Which of 13 crystals of space group Cm reaches a Debye temperature of 472 K, within 9 K? Each candidate is calculated in turn with SevenNet-l3i5 in SevenNet. For all candidates, the mean atomic mass is known in advance:

```
candidate      mean atomic mass (u)
Al5NiCu                        36.7
Al3GaIn2As3N3                  53.9
ZrHfPb2O6                      78.0
AlGa5AsN5                      43.4
CoNiPd2                        82.6
AlGa5SbN5                      47.3
AlGa5PN5                       39.7
Mg2TiSiO6                      22.1
AlGa5P5N                       45.4
La2ScAlO6                      44.6
MgZnCd4O6                      52.9
Mg2SiSnO6                      29.1
CaZn4CdO6                      42.5
```

For crystals of space group Cm, earlier results show that a higher mean atomic mass mostly goes with a lower Debye temperature, and this guides the choice.

Starting with AlGa5P5N, the result is 391 K. This result is too low, so a crystal with a lower mean atomic mass is taken next: Mg2SiSnO6, with a mean atomic mass of 29.1 u. It gives 473 K. This crystal is therefore the one sought, found after two runs.